Biaxial strain in the (001) plane as a handle on the mean nearest-neighbour distance of ZrCo2Si2 (I4/mmm)

We look for the biaxial strain in the (001) plane that gives ZrCo2Si2 (I4/mmm) a mean nearest-neighbour distance of 2.344 Å, within 0.002 Å, using PBEsol calculations in GPAW 26.7.0. You may choose from -2, -1, 0, +1 and +2 %, and no other settings are possible.

Starting at +1 %, the result is 2.365 Å.

So far the result is too high, and it is known that stretching a crystal usually moves its atoms apart. The search therefore continues with 0 % and obtains 2.355 Å.

Next, a linear estimate from the last two runs gives about -1.1 %, so the run is made at -1 %. It gives 2.345 Å.

That is close enough to 2.344 Å to lie within the tolerance, so the search stops after three runs.